This entry searches 15 crystals with the rock-salt structure for a volume per atom of 27.23 Å³ within 0.50 Å³, calculating one candidate at a time by PBE in VASP 6.6.1. The table below gives the known mean atomic mass of all candidates.

| candidate | mean atomic mass (u) |
|---|---|
| SbP | 76.37 |
| CeC | 76.07 |
| MgF | 21.65 |
| SrO | 51.81 |
| BO | 13.40 |
| AuW | 190.41 |
| ZrCu | 77.39 |
| BTe | 69.20 |
| CaSe | 59.52 |
| HgSb | 161.18 |
| PtSb | 158.42 |
| LaSe | 108.94 |
| LaH | 69.96 |
| YPt | 141.99 |
| TmH | 84.97 |

I choose candidates with the help of earlier results for crystals with the rock-salt structure: in these, the mean atomic mass and the volume per atom mostly rise together, so a higher mean atomic mass points to a larger volume per atom.

Beginning with BTe, I get 16.50 Å³. The result stays under the target, so the next candidate should have a higher mean atomic mass. For HgSb, with 161.18 u, I get 27.53 Å³. This crystal meets the target of 27.23 Å³, so the search ends here.